Finding the biaxial strain in the (100) plane that gives Bi3SbTe5Se (Cm) a chosen density

We look for the biaxial strain in the (100) plane at which Bi3SbTe5Se (Cm) has a density of 7.550 g/cm³. A result within 0.009 g/cm³ of this counts as a match. All runs use PET-OMat-S+D3(BJ) in UPET. Only the following settings are open to us for calculations: -1, 0, +1 and +2 %. Any answer must come from one of these.

Our first calculation is at 0 %, and the result is 7.487 g/cm³. Let us use what we know from physics. The current value is too low, and stretching a crystal usually lowers its density. That points us toward −1 %, and the calculation gives 7.552 g/cm³.

That result lies within the tolerance, and we can stop here. The search took two runs. Interpolating between our results, we find that the value would be exactly 7.550 g/cm³ at about −0.97 %.